### The density of states near the Fermi level of crystals that contain iodine and selection of a candidate with the target value

For a set of 14 crystals that contain iodine, a candidate with a density of states near the Fermi level of 0.437 states/eV per atom, within 0.040 states/eV per atom, was sought. The calculations were performed with VASP 6.6.1 and r2SCAN, one candidate at a time. The atomic positions and cell parameters had been optimized with PBE before these calculations were performed. The candidates are listed below together with their known mean atomic mass.

| candidate | mean atomic mass (u) |
|---|---|
| CsTlI3 (cubic perovskite) | 144 |
| FeHI (P6_3/mmc) | 61 |
| Rb2InAuI6 (P4/mmm) | 124 |
| RbSe4I (F-43m) | 88 |
| CaBiI (Fmmm) | 125 |
| NaPb2S6I (Fm-3m) | 76 |
| K2TlAuI6 (P4/mmm) | 124 |
| CaSbI (Fmmm) | 96 |
| NaPb2Se6I (Fm-3m) | 104 |
| K2OsI5Br (I4mm) | 109 |
| Ba2SbI (P4/mmm) | 131 |
| Cd2AsI (R-3m) | 107 |
| Cs2InAuI6 (P4/mmm) | 134 |
| Co2IN (P3m1) | 65 |

Earlier results for crystals that contain iodine show that those with a higher mean atomic mass mostly have a lower density of states near the Fermi level. This trend was used to guide the choice of candidates.

The calculation for RbSe4I, chosen as the first candidate, yielded 1.648 states/eV per atom.

This result is too high, so a crystal with a higher mean atomic mass was chosen next: Cs2InAuI6, whose mean atomic mass is 134 u. It gave 0.108 states/eV per atom.

This result is too low, so a crystal with a lower mean atomic mass was chosen next: Rb2InAuI6, whose mean atomic mass is 124 u. It gave 0.104 states/eV per atom.

With Rb2InAuI6, the result departed from the target despite the rule of thumb, so the mean atomic mass is evidently not decisive on its own. The search was then continued. A crystal with a lower mean atomic mass was required, since the result was too low. For Cd2AsI, with 107 u, the calculation yielded 0.206 states/eV per atom.

The result lay below the target. Accordingly, a candidate with a lower mean atomic mass was selected, namely CaSbI (96 u), which gave 0.453 states/eV per atom.

Since this result lies within the tolerance, the search was concluded with this crystal.